This entry searches 10 crystals of space group P-3m1 that contain nitrogen for one with a density of 14.627 g/cm³, within 0.200 g/cm³. Candidates are calculated one by one with SevenNet-0 in SevenNet. The mean atomic mass of each candidate is already known:

| candidate | mean atomic mass (u) |
|---|---|
| HfTa2N3 | 97.1 |
| Ti5NbN6 | 34.7 |
| Ti2CrN3 | 31.6 |
| ZnMoN2 | 47.3 |
| TiMoN2 | 43.0 |
| VWN2 | 65.7 |
| Sc2GaN3 | 33.6 |
| Nb8C7N | 52.6 |
| CrMo2SiN4 | 41.0 |
| CrMo3N4 | 49.5 |

The choice follows a trend seen in earlier results for crystals of space group P-3m1 that contain nitrogen. There, a higher mean atomic mass mostly means a higher density.

The first candidate is Ti5NbN6. Its density is 5.842 g/cm³.

That is too low. So the next candidate has a higher mean atomic mass: HfTa2N3, with 97.1 u. It gives 14.516 g/cm³.

This is the one that was looked for, with the target of 14.627 g/cm³ met.